**Locating a target lattice parameter c for ReB2 (P6_3/mmc) by varying the pressure**

At what pressure does the lattice parameter c of ReB2 (P6_3/mmc) come to 7.499 Å, within a tolerance of 0.001 Å? This is settled by calculations at the SevenNet-l3i5 level in SevenNet 0.13.0. Calculations are, however, available only at 0, 1.5, 3 and 6 GPa, so the answer must be drawn from these settings alone.

The first run, at 0 GPa, gives 7.507 Å. It is known that pressure usually shortens the lattice parameters. As the result obtained so far is too high, the search moves accordingly to 3 GPa, where the value is 7.492 Å. On a linear estimate, the target should be met at approximately 1.6 GPa. The closest setting on offer is 1.5 GPa, and there the result is 7.499 Å. The target of 7.499 Å is thereby met to within the tolerance, and the search stops here.